**Searching among silver-doped crystals for a given change in volume per atom**

Calculations with PBE in the unnamed code are used to find which of 12 silver-doped crystals has a change in volume per atom of 1.8 %, within 0.1 %. They are made for one candidate at a time. We begin from the distance to the site's neighbours of the candidates, available from earlier calculations and listed below.

| candidate | crystal structure | defect | mean distance to neighbours (Å) |
|---|---|---|---|
| TaCo2Ir | P4/mmm | Ag-doped, cell of 32 atoms | 2.685 |
| Al3CuPt | P3m1 | Ag-doped, +2% biaxial strain in the (0001) plane, cell of 45 atoms | 2.746 |
| MgZn5O6 | Cm | Ag-doped, cell of 36 atoms | 2.240 |
| MgMnTe2 | P-4m2 | Ag-doped, cell of 32 atoms | 2.807 |
| MgGeO3 | R-3 | Ag-doped, cell of 40 atoms | 2.267 |
| NiSi | Pnma | Ag-doped, cell of 32 atoms | 2.603 |
| CdCuF4 | I4/mcm | Ag-doped, cell of 24 atoms | 2.091 |
| CoNi4Si10 | Immm | Ag-doped, cell of 30 atoms | 2.537 |
| MgZnSe2 | R3m | Ag-doped, cell of 28 atoms | 2.649 |
| HfTiSi2 | Pmc2_1 | Ag-doped, cell of 32 atoms | 2.779 |
| TiTa2NbC4 | R3m | Ag-doped, cell of 32 atoms | 2.338 |
| LuInAu2 | Heusler | Ag-doped, cell of 32 atoms | 3.033 |

Among silver-doped crystals, a larger distance to the site's neighbours has mostly gone together with a smaller change in volume per atom in earlier results, and the search makes use of this. For Ag-doped MgGeO3, the first candidate, the calculation gives a change in volume per atom of 2.2 %. To bring the value down, we move to a larger distance to the site's neighbours and take Ag-doped TiTa2NbC4, at 2.338 Å. The calculation gives 1.8 %. Since the result is within the tolerance, the search has found its crystal.